At which share of Te replaced by Se does the volume per atom of AlAgTe2 (I-42d) come to 27.67 Å³, within 0.30 Å³? This is found out here by a series of calculations with r2SCAN, carried out in the unnamed code. It should be kept in mind that runs are possible at 0, 50, 75 and 100 % and at no other settings.

To begin with, a calculation is made at 0 %. It gives 30.73 Å³.

The search was started at an extreme setting, and the result came out too high. Only one direction is left open. With 75 %, the next run yields 26.07 Å³.

A linear estimate from the last two runs puts the target at about 49 %. Since the nearest setting that can be used is 50 %, the next run is made there. It gives 27.60 Å³.

The target is therefore met within the tolerance, and the search ends here after three runs.

All runs described above are listed in the table below, in the order in which they were made.

\begin{tabular}{lr}
\hline
share replaced (\%) & volume per atom (Å³) \\
\hline
0 & 30.73 \\
75 & 26.07 \\
50 & 27.60 \\
\hline
\end{tabular}